In this search, the setting that changes is the thickness of a hydrogen-capped film with (110) faces, and the goal is a minimum direct gap of 1.571 eV for SiGe (zinc blende), within 0.060 eV. All runs use GLLB-SC in GPAW. These calculations start from structures that had already been relaxed, using PBE rather than the method applied here. The calculations can only be carried out at a fixed set of settings, namely 4, 7.9, 11.9 and 15.8 Å.

We begin at 4 Å, which gives 3.249 eV. The first run already used a setting at one end of the available range, and its result came out too high. That leaves only settings on one side to try, so the next run uses 7.9 Å. It gives 1.962 eV. The result has moved toward the target but has not reached it, so we continue to 15.8 Å and get 1.453 eV. One of the runs at 7.9 Å and 15.8 Å is above the target and the other below it. A run at 11.9 Å, in between, gives 1.606 eV. This result is within the tolerance, which brings the search to an end.